For MnNiP (P-62m), we are looking for the biaxial strain in the (11-20) plane that gives a density of 6.931 g/cm³ within 0.010 g/cm³. Each run is a PET-OMat-S calculation in UPET. Only -1.6, -0.8, 0, +0.8 and +1.6 % are open to us as settings for the runs.

First up is the run at -1.6 %, which gives 7.200 g/cm³.

Our current value is too high, and stretching a crystal usually lowers its density. That tells us which side to search, so the next setting was -0.8 %, giving 7.136 g/cm³.

Following a straight line through the last two runs, the target should be near +1.76 %. At +1.6 %, the nearest setting available, we get 6.935 g/cm³.

With that inside the tolerance, we can stop. The search used three runs altogether.